Setting thickness of a film with (10-11) faces to reach a given mean nearest-neighbour distance in Mo2N (R-3m)

Search over thickness of a film with (10-11) faces for Mo2N (R-3m). Goal: mean nearest-neighbour distance = 2.063 Å within 0.002 Å. Runs: LDA, Quantum ESPRESSO. Runs are available only at 4.9, 7.3, 9.8 and 12.2 Å.

At 12.2 Å: 2.081 Å. Result of the first run is above the target. That run already sat at the limit of the range, so the search can only move one way. 7.3 Å gives 2.062 Å. The result is close enough to 2.063 Å. Search ends.